This search goes through 14 crystals that contain cadmium to find one with a minimum direct gap of 0.82 eV, within 0.07 eV. The minimum direct gap is calculated for one candidate at a time, using LAK in VASP. Before these calculations, all structures were relaxed with PBE. Here are the candidates with their known mean atomic mass:

```
candidate           mean atomic mass (u)
Zn3Cd3Se5S (P3m1)                   80.0
Cd3Hg3Se5S (P3m1)                  113.8
Be2CdHgTe4 (P3m1)                  105.2
Cd2SiSnN4 (Pc)                      53.5
Cd2GeSnO6 (R3)                      51.2
Zn3Cd5Te8 (Cm)                     111.2
Cd2TeSe (P3m1)                     107.8
Mg2Zn3Cd2Te7 (R3m)                  97.3
Mg3CdS4 (Pm-3m)                     39.2
Ca2CdGeO5 (Pmm2)                    38.4
Cd4Se3S (Pm-3m)                     89.8
Mg2Zn5CdS8 (R3m)                    46.5
Cd3Se2S (Cmc2_1)                    87.9
K2CdSiSe4 (I-4)                     66.8
```

In earlier results for crystals that contain cadmium, the crystals with a smaller minimum direct gap were mostly the ones with a higher mean atomic mass, so we use the mean atomic mass to guide the search.

Starting with Cd4Se3S, we get 1.04 eV. To bring the value down, we choose a crystal with a higher mean atomic mass, namely Mg2Zn3Cd2Te7 (97.3 u). The result is 1.48 eV. The result for Mg2Zn3Cd2Te7 went the wrong way, so the mean atomic mass alone does not decide it. We continue with the search. To bring the value down, we choose a crystal with a higher mean atomic mass, namely Cd3Hg3Se5S (113.8 u). The result is 0.19 eV. From the last two results, a straight line suggests a mean atomic mass of about 105.7 u. Among the remaining crystals, Be2CdHgTe4 with 105.2 u is closest. It gives 1.20 eV. A linear estimate based on the last two results lands at a mean atomic mass of about 108.4 u. The nearest remaining candidate, Cd2TeSe (107.8 u), gives 0.84 eV. This is close enough to the target of 0.82 eV, so the search ends with this crystal after five runs.